### Tuning the mean nearest-neighbour distance of MoSeS (single layer) by biaxial strain in its plane

The question for this entry: at which biaxial strain in its plane does the mean nearest-neighbour distance of MoSeS (single layer) reach 2.4591 Å, within 0.0010 Å? We answer it with PBE calculations in GPAW. Only -1, 0, +1 and +2 % are available as settings for a run.

Our first setting is −1 %. It gives 2.4514 Å. The current result is too low. It helps to recall that stretching a crystal usually moves its atoms apart. Following that, we moved to +1 %, with a result of 2.4659 Å. From the last two runs, a straight line predicts the target at roughly +0.1 %. The nearest setting on offer is 0 %. It yields 2.4585 Å. That meets the target of 2.4591 Å within the tolerance, so no further runs are needed.

To keep the record complete, every run described above appears in the table below, earliest first.

\begin{tabular}{lr}
\hline
strain (\%) & mean nearest-neighbour distance (Å) \\
\hline
-1 & 2.4514 \\
1 & 2.4659 \\
0 & 2.4585 \\
\hline
\end{tabular}